A crystal with an ionisation energy of 5.7 eV, to within 0.1 eV, is to be found among 13 films with (010) faces. Each candidate is calculated in turn with r2SCAN in the unnamed plane-wave code. Prior to these calculations, all structures were relaxed with PBEsol. The following table lists the candidates together with their band gap, taken from earlier calculations.

| candidate | crystal structure | film | band gap (eV) |
|---|---|---|---|
| ZnBe2CdTe3Se(010) | Cm | 8.2 Å | 2.55 |
| In2Ag3BiO6(010) | C2/m | 10.2 Å | 1.84 |
| PdSeS(010) | Pca2_1 | 5.7 Å | 0.98 |
| Na2Ag3Cl5(010) | C2/m | 7.9 Å | 2.55 |
| HfTiSe4(010) | Pc | 19.4 Å | 0.45 |
| NbAlO4(010) | Pnc2 | 6.9 Å | 3.24 |
| ZnCd3HgTe5(010) | Cm | 9.1 Å | 1.71 |
| RbCuBr3(010) | Pbcn | 18.3 Å | 0.49 |
| GeTe2O6(010) | P2_1/c | 6.9 Å | 3.04 |
| Ga2In2BiP3(010) | Cm | 10.2 Å | 0.91 |
| Al2GaBSb2As2(010) | Cm | 10.0 Å | 0.88 |
| SbPO4(010) | P2_1/m | 7.3 Å | 4.41 |
| Si3GeC(010) | Cm | 3.5 Å | 1.00 |

In the earlier results for films with (010) faces, the ionisation energy was mostly higher for crystals whose band gap is larger. This trend guided the order in which candidates were examined. The calculation for the first candidate, PdSeS(010), yields 5.5 eV. Since the value is too low, a candidate with a larger band gap is chosen. Si3GeC(010) (1.00 eV) gives 5.3 eV. Against expectation, Si3GeC(010) gives a value further from the target. The band gap thus does not account for everything, and further candidates are calculated. A crystal with a larger band gap is required, as the last value is too low. ZnCd3HgTe5(010), whose band gap is 1.71 eV, yields 5.4 eV. With the result too low, In2Ag3BiO6(010) is taken next, as its band gap of 1.84 eV is larger. It gives 5.2 eV. The result for In2Ag3BiO6(010) does not follow the rule of thumb and lies further from the target. Other factors besides the band gap evidently play a part. The search continues. A crystal with a larger band gap is required, as the last value is too low. ZnBe2CdTe3Se(010), whose band gap is 2.55 eV, yields 5.8 eV. The target of 5.7 eV is matched within the tolerance by this crystal, and the search was closed after five runs.